Finding the biaxial strain in the (0001) plane that gives MgTe (wurtzite) its wanted mean nearest-neighbour distance

Which biaxial strain in the (0001) plane gives MgTe (wurtzite) a mean nearest-neighbour distance of 2.8030 Å, within 0.0020 Å, is the question here, and calculations with optB88-vdW in SIESTA settle it. Runs are available at -1.5, -0.75, 0, +0.75 and +1.5 % and at no other settings.

At −0.75 %, the first calculation yields 2.8080 Å. The search now has a value that is too high. Because stretching a crystal usually moves its atoms apart, it turns to −1.5 %, and this run produces 2.7983 Å. No available setting meets the target. The target of 2.8030 Å lies between the results for −1.5 % and −0.75 %, which are neighbours, and −1.5 % comes closest with 2.7983 Å. Linear interpolation between them places the target near −1.14 %.